The task is to find the biaxial strain in the (0001) plane at which Al2SeS (P-6m2) has an electronic permittivity of 6.530, give or take 0.020. We use PBE+D3(BJ) in VASP 6.6.1 and try one setting after another. Only -3.6, -2.4, -1.2 and 0 % are available as settings for the runs, and any answer must be chosen from among them.

The first run is made at -2.4 % and gives a value of 6.646.

So far the result is too high. With only one point we do not know which way the setting should move, so a second run at -1.2 % follows, giving 6.518.

That result is close enough to the target, 6.530, and the search ends after two runs.